A search among crystals that contain selenium for a prescribed effective electron mass

Calculations with SCAN in GPAW are used to identify which of 11 crystals that contain selenium has an effective electron mass of 0.32 mₑ, within 0.01 mₑ. The candidates are treated one at a time.

The minimum direct gap of each candidate is known from earlier calculations and is listed below.

```
candidate,minimum direct gap (eV)
MgSn2SeS2 (I4/mmm),0.897
Be4SeS3 (P-43m),3.128
Zn2TeSe (P3m1),0.949
K3SeF (Pm-3m),2.992
CsNaSe (half-Heusler),2.319
Y2Se2S (P-6m2),1.950
Zn2Cd2SeS3 (P3m1),1.580
Zn3TeSe2 (I-4m2),1.510
PbSe (rock salt),0.541
CuBSe2 (I-42d),1.705
CdSe (zinc blende),0.950
```

Within crystals that contain selenium, earlier results show a larger effective electron mass mostly accompanying a larger minimum direct gap, which guides the selection.

1. Starting with Be4SeS3, the calculation gives an effective electron mass of 0.34 mₑ.
2. With the value too high, K3SeF is chosen next for its smaller minimum direct gap of 2.992 eV. Its result is 0.31 mₑ.

This identifies the crystal sought, after two runs.